## Finding the pressure that gives K2CuBiBr6 (Fm-3m) a target volume per atom

The aim is to find the pressure at which K2CuBiBr6 (Fm-3m) has a volume per atom of 30.8 Å³ (tolerance 0.2 Å³). Calculations were run with PET-MAD-S 1.6 in UPET. The available settings are limited to 0, 1, 2 and 4 GPa.

At 0 GPa, the starting point, the result is 32.5 Å³. The current value is too high, and pressure lowers the volume per atom. The search therefore continued with 1 GPa, which produced 31.5 Å³. A straight line through the last two runs reaches the target at about 1.7 GPa. The nearest available setting is 2 GPa, which gives 30.7 Å³. The value is accepted, being within the tolerance, and the search ends.

Each run mentioned above appears in the table that follows, listed in the order in which it was carried out.

```
pressure (GPa)	volume per atom (Å³)
0	32.5
1	31.5
2	30.7
```